The aim is to find the share of K replaced by Rb at which the density of K3TaO8 (I-42m) reaches 4.034 g/cm³, within 0.050 g/cm³. This is determined by calculations with PBEsol in CP2K. The set of admissible settings is restricted to 0, 33.3, 66.7 and 100 %.

At 0 %, the starting point, the calculation returns 3.921 g/cm³. With the first run placed at the limit of the range and its value below the target, the choice of direction is fixed. The workflow proceeds to 33.3 %, for which the result is 4.192 g/cm³. The target of 4.034 g/cm³ lies between the results for 0 % and 33.3 %, which are neighbouring settings, but neither result is within the tolerance. The closer of the two is 0 %, with 3.921 g/cm³. Linear interpolation between the two results places the target at about 14 %.